### Ta5Si3 (P6_3/mcm): setting the volume per atom by adjusting the biaxial strain in the (0001) plane

You wanted to know what biaxial strain in the (0001) plane brings the volume per atom of Ta5Si3 (P6_3/mcm) to 15.52 Å³, give or take 0.04 Å³. I ran PET-OMAD-S calculations in UPET to find out. The set-up only allows runs at -2, -1, 0, +1 and +2 %, so I can't check any intermediate values.

The first run, at +2 %, gave 16.18 Å³.
So far the value had come out too high. As stretching a crystal usually gives it more volume, the sensible next step was +1 %, and that run gave 15.96 Å³.
Going by a straight line through the two most recent runs, the target should lie near -1.0 %. I used the nearest available setting, -1 %, which gave 15.53 Å³.
That falls within the tolerance, so no further runs were needed.